The search covers 10 crystals that contain tungsten, with the goal of a formation energy of -0.516 eV/atom within 0.020 eV/atom. One candidate at a time is calculated with PBEsol, run in the unnamed plane-wave code. The table below gives the mean nearest-neighbour distance of each candidate, taken from earlier calculations.

```json
[
  {"candidate": "RuWO5", "structure": "P4/mmm", "mean nearest-neighbour distance (Å)": 1.845},
  {"candidate": "WSiGe", "structure": "Cm", "mean nearest-neighbour distance (Å)": 2.619},
  {"candidate": "Ta2WMoC4", "structure": "Amm2", "mean nearest-neighbour distance (Å)": 2.190},
  {"candidate": "Ta3W", "structure": "P4/mmm", "mean nearest-neighbour distance (Å)": 2.808},
  {"candidate": "WC", "structure": "WC type", "mean nearest-neighbour distance (Å)": 2.191},
  {"candidate": "AlWSe3S", "structure": "Amm2", "mean nearest-neighbour distance (Å)": 2.388},
  {"candidate": "TiW2", "structure": "Fmmm", "mean nearest-neighbour distance (Å)": 2.711},
  {"candidate": "AlRuWC", "structure": "P-6m2", "mean nearest-neighbour distance (Å)": 2.229},
  {"candidate": "NbW2CN2", "structure": "C2", "mean nearest-neighbour distance (Å)": 2.183},
  {"candidate": "TiWC2", "structure": "R-3m", "mean nearest-neighbour distance (Å)": 2.152}
]
```

Previous work on crystals that contain tungsten indicates that a larger mean nearest-neighbour distance usually accompanies a higher formation energy. This relation helps decide which candidate to try next.

We begin with WSiGe, for which the calculation gives -0.220 eV/atom.

The value is above the target. The next candidate therefore has a smaller mean nearest-neighbour distance: AlWSe3S, at 2.388 Å, gives -0.402 eV/atom.

A straight line through the last two results puts the target at a mean nearest-neighbour distance of about 2.243 Å. Of the crystals left, AlRuWC comes nearest (2.229 Å), and it gives 0.037 eV/atom.

The result for AlRuWC went in the opposite direction to what the rule of thumb suggests, so the mean nearest-neighbour distance is not the whole story. We go on with the search. To bring the value down toward the target, we move to a smaller mean nearest-neighbour distance with TiWC2, whose mean nearest-neighbour distance is 2.152 Å. Its result is -0.525 eV/atom.

The result falls within the tolerance, so this crystal is the one sought, found after four runs.